The aim of this part of the work was to locate the pressure for which the density of Tc (hcp) equals 11.769 g/cm³ within a tolerance of 0.060 g/cm³. The calculations were carried out with PBE in Quantum ESPRESSO. Since runs are possible only at 0, 5, 10 and 20 GPa, the answer is restricted to these values.

The first calculation, at 20 GPa, gives 11.971 g/cm³. It is known that pressure raises the density. As the current result was too high, this pointed to 5 GPa as the next setting, and the run there gave 11.475 g/cm³. From a linear estimate through the previous two runs, the target should lie at about 13.9 GPa. The closest setting that can be used is 10 GPa, and it gives 11.648 g/cm³. The search closed without success. Of the two adjacent settings 10 GPa and 20 GPa, whose results enclose the target of 11.769 g/cm³, 10 GPa comes nearer with 11.648 g/cm³, but still lies outside the tolerance, as does the other. Interpolating linearly between them gives about 13.7 GPa for the target.